Runs with PBE+D3 in CP2K are used to find a crystal with a band gap of 4.75 eV, within 0.20 eV. There are 10 crystals that contain silicon to choose from, and they are calculated one at a time. A prior relaxation with PBEsol provided the structures for these calculations.

The following table gives the mean atomic mass of each candidate, known beforehand.

```
candidate          mean atomic mass (u)
SiGe3O8 (C2/m)                       31
Si3GeO8 (P3)                         24
Zn4Si2GeSnN8 (P1)                    39
Si3Ge3N8 (R3)                        30
SiO2 (I4/mmm)                        20
Si3SnO8 (P2)                         28
Cd4Si2GeSnN8 (P1)                    51
SiGe2Sn (Fmm2)                       73
SiSn3 (P-4m2)                        96
SiCO4 (C222_1)                       17
```

Within crystals that contain silicon, the band gap is mostly smaller where the mean atomic mass is higher. This rule from earlier results directs the search.

The first candidate is SiGe3O8. Its band gap comes out as 2.14 eV. This result is too low. A crystal with a lower mean atomic mass is therefore next. This is SiO2, with a mean atomic mass of 20 u. It gives 6.24 eV. A straight line through the last two results puts the target at a mean atomic mass of about 24 u. Among the remaining candidates, Si3GeO8 comes nearest, at 24 u. It gives 4.72 eV. The result matches the target of 4.75 eV within the tolerance. The search ends with this crystal.